## A search by longitudinal speed of sound among crystals of space group I4/mmm that contain nitrogen

We search 13 crystals of space group I4/mmm that contain nitrogen for a longitudinal speed of sound of 8.62 km/s, within 0.10 km/s. The calculations use PBEsol in VASP. One candidate is done at a time.

For each candidate the mean atomic mass is available in advance:

| candidate | mean atomic mass (u) |
|---|---|
| Cu2CN2 | 33 |
| TiTa2N3 | 75 |
| TiV2N3 | 32 |
| Ti3C2N | 30 |
| HfNb2N3 | 68 |
| FeN | 35 |
| YSc2AlN4 | 33 |
| Sc3GaN4 | 33 |
| Zr2TiN3 | 45 |
| TiNb2N3 | 46 |
| Sc2AlN3 | 26 |
| Ti2MoCN2 | 39 |
| Sc4AlN5 | 28 |

Earlier data on crystals of space group I4/mmm that contain nitrogen help here. Those with a higher mean atomic mass tend to have a lower longitudinal speed of sound. So the mean atomic mass points to the next candidate.

The first candidate is HfNb2N3. Its longitudinal speed of sound comes out at 6.81 km/s. The value falls short. The choice moves to a lower mean atomic mass: TiNb2N3, at 46 u. It gives 8.56 km/s. This is the crystal that was sought.